## Searching among films with (10-10) faces for a chosen surface energy

Suppose we need a crystal with a surface energy of 2.858 J/m², within 0.090 J/m², from a set of 12 films with (10-10) faces. Calculations with PBE in the unnamed code are done for one candidate after another. Earlier calculations provide the mean nearest-neighbour distance of each candidate, and we list these values here.

\begin{tabular}{lrrr}
\hline
candidate & crystal structure & film & mean nearest-neighbour distance (Å) \\
\hline
ZrN(10-10) & NiAs type & 5.5 Å & 2.2061 \\
GaAs(10-10) & wurtzite & 17.5 Å & 2.4635 \\
In6Sb3AsP2(10-10) & P31m & 20.1 Å & 2.6616 \\
Al3In3Sb2AsP3(10-10) & P31m & 6.3 Å & 2.4976 \\
AlAs(10-10) & wurtzite & 10.4 Å & 2.4400 \\
MgIn5(10-10) & P-62m & 20.2 Å & 3.2334 \\
TaNb2N3(10-10) & R32 & 5.9 Å & 2.1176 \\
ZrHf5N6(10-10) & P-62m & 9.5 Å & 2.1860 \\
NiMoP2(10-10) & P6\_3/mmc & 14.5 Å & 2.3242 \\
MoP(10-10) & NiAs type & 14.0 Å & 2.4111 \\
Zn3Cd3TeSe3S2(10-10) & P31m & 6.3 Å & 2.4243 \\
CuPd3Sn4(10-10) & P-3m1 & 10.7 Å & 2.7066 \\
\hline
\end{tabular}

Earlier results help here. Among films with (10-10) faces, those whose mean nearest-neighbour distance is larger mostly have a surface energy that is lower, and this guides the choice. The search opens with MoP(10-10), whose surface energy is 1.394 J/m². Since the result is too low, we move to TaNb2N3(10-10), whose mean nearest-neighbour distance of 2.1176 Å is smaller. Its result is 2.880 J/m². This is the crystal that was sought, so the search ends here.